At what biaxial strain in the (001) plane does the density of HfTi4C2N3 (Imm2) come to 7.197 g/cm³, within 0.020 g/cm³? To answer this, we carried out PET-OMat-S calculations with UPET. Only the settings -2, -1, 0, +1 and +2 % are accessible in these calculations.

A first run at +1 % gives 6.903 g/cm³. At this point the value is too low. It is known that stretching a crystal usually lowers its density. Following this, we chose 0 %, which gives 7.002 g/cm³. A straight line through the last two runs reaches the target at about -2.0 %. The nearest available setting is -2 %, which gives 7.204 g/cm³. This value is close enough to the target of 7.197 g/cm³, and no further runs are needed.

All of the runs described in this section are summarized below, in the sequence in which they were performed.

```
strain (%)  density (g/cm³)
1                     6.903
0                     7.002
-2                    7.204
```